At which biaxial strain in the (001) plane does the band gap of PbTiO3 (I4/m) equal 2.275 eV, within 0.010 eV? The question is answered by PBE calculations in Quantum ESPRESSO. No settings other than -3, -1.5, 0, +1.5 and +3 % are accessible to calculation.

The initial run is made at 0 % and gives 2.399 eV.

Since the value is too high and its dependence on the setting is not yet known, a further run is made at -3 %. It gives 2.272 eV.

As this is within the tolerance of the target value, no further runs were made. The search required two runs.

An interpolation between the runs gives about -2.93 % for exactly 2.275 eV.